Films that contain zinc with a specified surface energy

The task is to find, among 13 films that contain zinc, one with a surface energy within 0.090 J/m² of 0.580 J/m². Each candidate requires a separate MACE-MPA-0+D3(BJ) calculation in MACE.

The mean nearest-neighbour distance of each candidate is known from earlier calculations and is listed below.

| candidate | crystal structure | film | mean nearest-neighbour distance (Å) |
|---|---|---|---|
| MgZnO2(010) | C2/m | 7.5 Å | 2.06 |
| ZnO(10-10) | wurtzite | 8.5 Å | 1.93 |
| MgZn2O3(010) | Imm2 | 19.4 Å | 1.96 |
| MgZn3O4(010) | Amm2 | 11.9 Å | 1.93 |
| ZrZnO3(11-20) | R3c | 5.3 Å | 1.97 |
| MgZn4O5(110) | I4/mmm | 6.4 Å | 2.13 |
| ZnHg4Te5(100) | I-4m2 | 9.3 Å | 2.74 |
| Zn2NCl(010) | Pna2_1 | 3.6 Å | 1.98 |
| Zn2CdSe3(10-10) | P6_3mc | 10.6 Å | 2.47 |
| Mg4ZnO5(100) | C2/m | 17.2 Å | 2.04 |
| Zn4CdSe5(100) | I-4m2 | 4.1 Å | 2.42 |
| ZnSn2O5(001) | Cmcm | 10.3 Å | 2.00 |
| ZnTe(10-10) | wurtzite | 14.8 Å | 2.62 |

In earlier results for films that contain zinc, the surface energy mostly falls as the mean nearest-neighbour distance rises: a larger mean nearest-neighbour distance goes with a lower surface energy. The candidates are chosen accordingly.

Run 1: MgZn2O3(010), 1.278 J/m². The value is above the target, which calls for a larger mean nearest-neighbour distance. MgZn4O5(110), at 2.13 Å, gives 1.115 J/m². From a straight line through the two latest results, the mean nearest-neighbour distance sought is about 2.69 Å, so ZnHg4Te5(100), whose mean nearest-neighbour distance of 2.74 Å is nearest among those remaining, is calculated next. It gives 0.277 J/m². A straight line through the last two results puts the target at a mean nearest-neighbour distance of about 2.52 Å. Of the crystals left, Zn2CdSe3(10-10) comes nearest, with 2.47 Å, and gives 0.430 J/m². The result falls short of the target. The next candidate has a smaller mean nearest-neighbour distance: Zn4CdSe5(100) (2.42 Å), giving 0.448 J/m². Search for 0.580 J/m²: closed without a match. The mean nearest-neighbour distance sought lies between 2.13 Å and 2.42 Å, as inferred from the results so far and from the search rule. No remaining candidate lies in that interval. Best result: 0.448 J/m², for Zn4CdSe5(100).